At which share of In replaced by Al does the density of In (I4/mmm) reach 6.6 g/cm³, within 0.2 g/cm³? Calculations with LDA in SIESTA 5.4.2 answer this. The runs are limited to 0, 25, 50, 75 and 100 %.

The search begins with a run at 75 %, which gives 4.5 g/cm³. Too low so far. To find the direction, we try 25 %. The result is 6.7 g/cm³. This is close enough to the target of 6.6 g/cm³. The search is complete.